At which pressure does the minimum direct gap of Mg2Si (antifluorite) reach 2.794 eV, within 0.001 eV? This section answers the question with HSE06 calculations in VASP. For the structure relaxation, PBEsol was used, which is not the method behind the values shown here. The runs can only be made at the following settings: 0, 1.5, 3 and 4.5 GPa.

The search begins with a run at 0 GPa, which gives 2.618 eV. The first run used a setting at one end of the range, and its value came out too low. Only settings on one side remain, so the next run uses 1.5 GPa. It gives 2.783 eV.

Since the last step fell short of the target, we go on to 3 GPa. The result is 2.791 eV. The value moved toward the target, though not far enough. So we continue to 4.5 GPa, which gives 2.796 eV. Since 3 GPa and 4.5 GPa are neighbours and their results bracket 2.794 eV without either being close enough, no setting satisfies the tolerance. We report 4.5 GPa as the closest, with 2.796 eV, and note that linear interpolation gives about 3.9 GPa for the target.

The runs discussed above are gathered in the following table, listed in the order they were carried out.

```
pressure (GPa)	minimum direct gap (eV)
0	2.618
1.5	2.783
3	2.791
4.5	2.796
```